Search for the shear strain between [001] and [010] that gives TiVGe2 (Pmm2) a target mean nearest-neighbour distance

At which shear strain between [001] and [010] does TiVGe2 (Pmm2) have a mean nearest-neighbour distance of 2.6349 Å? A deviation of up to 0.0010 Å is accepted. The search uses PBE calculations run in VASP. Runs are possible only at the following settings: 0, +0.75, +1.5 and +2.25 %.

The first run is made at 0 %. It gives 2.6609 Å. The first run used a setting at one end of the range. Its result was too high. Only settings on one side now remain. The next run uses +0.75 %. It gives 2.6521 Å. The last two results define a straight line. It meets the target near +2.22 %. The next run is at +2.25 %, the nearest available setting, and gives 2.6349 Å. The tolerance is met. The search concludes with three runs in total.